Finding the pressure that gives Ta3NbO10 (Amm2) a desired density

The question addressed here is at which pressure the density of Ta3NbO10 (Amm2) reaches 5.69 g/cm³, within 0.01 g/cm³, and it is answered by PET-MAD-S 1.6 calculations in UPET 0.3.1. Calculations are available only at 0, 1.5, 3 and 4.5 GPa, so the answer can be given only in terms of these settings.

The first setting tried is 0 GPa, which gives 5.49 g/cm³.

The present value is too low. Given that pressure raises the density, the appropriate step is towards 1.5 GPa, and the run at that setting returned 5.59 g/cm³.

A linear estimate based on the last two runs puts the target near 3.0 GPa. Since the closest setting available is 3 GPa, the run is made there, with a result of 5.69 g/cm³.

This falls within the tolerance around the target of 5.69 g/cm³, so the search closes after three runs.